A target formation energy among crystals that contain iridium

Which of these 13 crystals that contain iridium reaches a formation energy of -1.953 eV/atom? A miss of up to 0.030 eV/atom is allowed. We compute the formation energy of one candidate after another, using LDA in VASP.

The table below gives the known mean atomic mass of each candidate.

\begin{tabular}{lrr}
\hline
candidate & structure & mean atomic mass (u) \\
\hline
LiGa2Ir & Heusler & 84.7 \\
Ga3Au2Ir2Sn3 & Pm & 134.4 \\
NbIrS & Pmn2\_1 & 105.7 \\
IrW & P4/mmm & 188.0 \\
NiIr3 & P4/mmm & 158.8 \\
NiPd2IrSi4 & Pm & 72.0 \\
PdIrRuSi6 & P3m1 & 63.1 \\
VIrO4 & Cmmm & 51.2 \\
AgIrWMo & Pmm2 & 145.0 \\
IrAsS & Pmn2\_1 & 99.7 \\
Ir3RuSi3Ge & R3 & 104.3 \\
MgIrAs2 & R3m & 91.6 \\
Ir5Ru & C2/m & 177.0 \\
\hline
\end{tabular}

We use a rule from earlier results for crystals that contain iridium. A higher mean atomic mass usually comes with a higher formation energy. This guides the choice. First up is NbIrS, with a result of -0.520 eV/atom. That is too high. So we pick a crystal with a lower mean atomic mass: VIrO4, whose mean atomic mass is 51.2 u. It gives -1.954 eV/atom. The search ends here. This crystal is the one.